We calculate the formation energy of 11 crystals of three elements with PBEsol in Quantum ESPRESSO 7.5, one candidate at a time, until one comes within 0.07 eV/atom of -1.88 eV/atom. The following table gives the mean atomic mass of each candidate, known before the search starts.

\begin{tabular}{lrr}
\hline
candidate & structure & mean atomic mass (u) \\
\hline
ScGa5N6 & P-4m2 & 40 \\
ZnCoS2 & Cm & 47 \\
InWN2 & P6\_3/mmc & 82 \\
SrCaO2 & P4/mmm & 40 \\
Y4AlN5 & I4/mmm & 45 \\
GaAlAs2 & I-42d & 62 \\
GaCo4Ge3 & R3 & 65 \\
TiWTe8 & P422 & 125 \\
Cd2SeS & I2\_12\_12\_1 & 84 \\
Sc3AlN4 & P2/c & 27 \\
Ca2ZnAs2 & I4/mmm & 59 \\
\hline
\end{tabular}

In earlier results for crystals of three elements, the formation energy was mostly higher where the mean atomic mass was higher. We use that to pick the next candidate.

To begin, we calculate InWN2 and obtain -0.14 eV/atom. The result is above the target. Next is Sc3AlN4, whose mean atomic mass is lower at 27 u, and it comes out at -1.84 eV/atom. This is the crystal we were looking for, and the search ends here.